### Determination of the share of P replaced by Sb at which AlGa7As5P3 (Pm) attains a specified volume per atom

The aim is a volume per atom of 21.80 Å³ (tolerance 0.20 Å³) for AlGa7As5P3 (Pm), to be reached by adjusting the share of P replaced by Sb. All runs are carried out with UPET at the PET-MAD-S 1.6 level. Runs are limited to the following settings: 0, 33.3, 66.7 and 100 %.

Starting at 100 %, the calculation yields 24.99 Å³. At the outermost setting used in the first run, the value came out too high, which leaves only the settings on one side. Of these, 66.7 % is taken next and gives 23.93 Å³. Since the target was approached but not reached, the search is continued to 33.3 %, where 22.88 Å³ is obtained. The result moved toward the target without reaching it. Continuing to 0 % gives 21.84 Å³. The result agrees with the target, 21.80 Å³, to within the tolerance. The search is therefore stopped.